For 12 crystals of space group P4/nmm, WC calculations in SIESTA determine the maximum zone-centre phonon frequency without LO shift one crystal at a time until one matches 303.17 cm⁻¹ within 20.00 cm⁻¹. Earlier calculations supply these values of the volume per atom for the candidates:

```
candidate  volume per atom (Å³)
PtSO                       12.6
NaCuSe                     18.5
CaCdPF                     17.8
BaCuTeF                    21.8
SnSO                       15.8
CsNaSe                     35.8
KCdSb                      31.2
BaCuSF                     18.3
NaAgSe                     21.3
MoSO                       13.6
NaAuSe                     21.1
WO3                        14.0
```

Earlier results for crystals of space group P4/nmm show that those with a larger volume per atom mostly have a lower maximum zone-centre phonon frequency without LO shift. This guides the choice among the candidates. PtSO comes first and gives a maximum zone-centre phonon frequency without LO shift of 423.75 cm⁻¹. Since the value is too high, we move to a larger volume per atom and calculate SnSO (15.8 Å³), which yields 585.82 cm⁻¹. Contrary to the rule of thumb, SnSO moves the result away from the target, so the volume per atom does not tell the whole story. To bring the value down, the next candidate is BaCuTeF, with a larger volume per atom of 21.8 Å³. It gives 258.57 cm⁻¹. A linear estimate through the last two results gives a volume per atom of about 21.0 Å³ for the target. NaAuSe, at 21.1 Å³, comes closest among those left and yields 183.26 cm⁻¹. Against the rule of thumb, NaAuSe lands further from the target. The volume per atom alone does not decide the outcome. Since the value is too low, we move to a smaller volume per atom and calculate CaCdPF (17.8 Å³), which yields 327.17 cm⁻¹. A straight line through the last two results puts the target at a volume per atom of about 18.4 Å³. Among the remaining candidates, BaCuSF comes nearest (18.3 Å³), and it gives 311.32 cm⁻¹. With this result inside the tolerance, the search is complete.